**Locating the wanted band gap among crystals that contain zinc**

Which of 11 crystals that contain zinc has a band gap of 1.27 eV, within 0.06 eV? Candidates are calculated one at a time with MS2 in VASP. Before these calculations, each structure was relaxed with PBE. Each candidate is listed with its known mean atomic mass:

| candidate | structure | mean atomic mass (u) |
|---|---|---|
| MnZn | CsCl type | 60 |
| ZnS | NiAs type | 49 |
| Zn4PtTe4Se | P4mm | 105 |
| MgZnO2 | P3m1 | 30 |
| ZnAu | CsCl type | 131 |
| Cs2Zn3SeN2 | P6/mmm | 71 |
| Zn4Te3O | P-43m | 83 |
| ZnCdTe2 | P-4m2 | 108 |
| ZnTe | zinc blende | 96 |
| Zn4S3O | P-43m | 47 |
| Mg5ZnO6 | P2/m | 24 |

Within crystals that contain zinc, candidates with a higher mean atomic mass have mostly shown a smaller band gap in earlier results, which directs the selection.

Run 1: MnZn, giving 0.00 eV.

Next, with a lower mean atomic mass: Mg5ZnO6 (24 u), giving 3.63 eV.

Linear estimate: mean atomic mass of about 47 u. Nearest remaining candidate: Zn4S3O (47 u), giving 1.25 eV.

This is the crystal being looked for. The search ends after three runs.